**A hunt through crystals of three elements for a target minimum direct gap**

Here the goal is a minimum direct gap of 4.29 eV, to within 0.10 eV, and the candidates are 10 crystals of three elements. Using HSE06 in the unnamed plane-wave code, we calculate them one at a time. Earlier calculations already give the mean nearest-neighbour distance of each candidate, as listed below.

| candidate | structure | mean nearest-neighbour distance (Å) |
|---|---|---|
| InAuS2 | I-42d | 2.49 |
| Ba4P2O | Cmce | 2.87 |
| InAgS2 | R-3m | 2.68 |
| ScVO4 | I4_1/a | 1.79 |
| Ba2Sn3O8 | C2/m | 2.14 |
| Ga2GeTe | I-42d | 2.52 |
| MgGeP2 | I-42d | 2.38 |
| BaMg2As2 | P-3m1 | 2.83 |
| MgTiF6 | R-3 | 1.88 |
| AuSbTe | C2/c | 2.71 |

The choice is guided by a pattern seen earlier in crystals of three elements. Those whose mean nearest-neighbour distance is larger mostly have a smaller minimum direct gap.

The first candidate is MgTiF6, with a minimum direct gap of 6.94 eV. The value lies above the target. A crystal with a larger mean nearest-neighbour distance should help, so InAuS2 (2.49 Å) is next, giving 0.38 eV. The linear estimate from the last two results is a mean nearest-neighbour distance of about 2.13 Å. That makes Ba2Sn3O8, with 2.14 Å, the nearest remaining match, and it gives 4.44 eV. The result is above the target, so we turn to a crystal with a larger mean nearest-neighbour distance, namely MgGeP2 (2.38 Å), which gives 2.11 eV. After four runs, the search comes up empty. Going by the results so far and the rule that guided the search, the crystal we want should have a mean nearest-neighbour distance between 2.14 Å and 2.38 Å, yet none of the remaining candidates falls in that window. The closest result was that of Ba2Sn3O8, at 4.44 eV.